Searching crystals of three elements for a wanted transverse speed of sound

Here we search among 11 crystals of three elements for one with a transverse speed of sound of 2.4 km/s, within 0.1 km/s. Each candidate is calculated in turn with PET-OMAD-S in UPET 0.3.1.

For each candidate, the volume per atom is available from previous calculations and is listed below.

```
candidate  structure  volume per atom (Å³)
Ru3WO8          C2/m                 10.58
Zn4Te3S        P-43m                 25.64
Cs2RbCl3       P-3m1                 32.29
In2B3As5        Imm2                 18.42
Sn4As3P        Pm-3m                 22.70
Ta2Nb3C5        R-3m                 11.00
Li2GaIr        F-43m                 12.94
Sc4Te3Se3         C2                 25.28
ZrHfN2         P-6m2                 11.53
BaICl         P4/nmm                 34.26
Zr3Nb2Al3   P6_3/mcm                 18.80
```

Within crystals of three elements, earlier results show the volumes per atom and transverse speeds of sound mostly moving in opposite directions, with a larger volume per atom usually meaning a lower transverse speed of sound. This is what guides our choice.

BaICl goes first, with a transverse speed of sound of 1.6 km/s. Since this falls short, the next candidate should have a smaller volume per atom. We take Zn4Te3S, with 25.64 Å³, and get 2.1 km/s. Drawing a straight line through the last two points, we expect the target at a volume per atom of roughly 20.47 Å³. Zr3Nb2Al3, with 18.80 Å³, is nearest among those left. Its result is 2.7 km/s. Going by a linear estimate through the last two results, the target lies at a volume per atom near 22.22 Å³. Among the remaining crystals, Sn4As3P is closest with 22.70 Å³, and it gives 2.2 km/s. No untried candidate has a volume per atom between 18.80 Å³ and 22.70 Å³, which is where the results so far and the search rule place the wanted crystal. The search therefore closes here, after four runs, with Sn4As3P's 2.2 km/s as the closest result.